Calculations with PBEsol, performed in VASP, are used to find the pressure that brings the lattice parameter a of Pd (fcc) to 3.852 Å within 0.003 Å. The settings accessible to the calculations are restricted to 0, 2.5, 5 and 7.5 GPa.

The first calculation, at 5 GPa, gives 3.844 Å.

It is known that pressure usually shortens the lattice parameters. With the value so far too low, 0 GPa was therefore calculated next, giving 3.873 Å.

Assuming a linear dependence between the last two points, the target would be reached at about 3.6 GPa. At 2.5 GPa, the nearest setting available, 3.858 Å is obtained.

Between the neighbouring settings 2.5 GPa and 5 GPa, the calculated values enclose the target of 3.852 Å, yet neither is close enough to it. Of the two, 2.5 GPa is closer, giving 3.858 Å. The target is estimated by linear interpolation to be reached near 3.6 GPa.